### Finding the right biaxial strain in the (010) plane for a chosen volume per atom in Si2GeO6 (C2)

We look for the biaxial strain in the (010) plane that gives Si2GeO6 (C2) a volume per atom of 13.66 Å³, within 0.04 Å³. Each run is a PET-OMAD-S calculation in UPET. Runs were possible at a fixed set of settings only. These were 0, +1.2, +2.4 and +3.6 %.

The first run is at 0 %. It gives 13.09 Å³. The current value is too low. Here the physics helps, since stretching a crystal usually gives it more volume. The next setting is therefore +2.4 %. It gives 13.65 Å³. The target is reached, and the search ends after two runs.